Choice of strain along [110] under uniaxial stress for a target volume per atom in Ge (P4_32_12)

We look for the strain along [110] under uniaxial stress at which Ge (P4_32_12) has a volume per atom of 22.38 Å³, within 0.02 Å³. The runs use GFN1-xTB in tblite. Only the following settings are available for calculation: -1.2, 0, +1.2 and +2.4 %.

First run: +2.4 %, result 22.59 Å³.

The last result is too high, and stretching a crystal usually gives it more volume. Accordingly, 0 % is tried next. It yields 22.37 Å³.

The tolerance is met, so no further run is needed.

The interpolated setting for exactly 22.38 Å³ is about +0.11 %.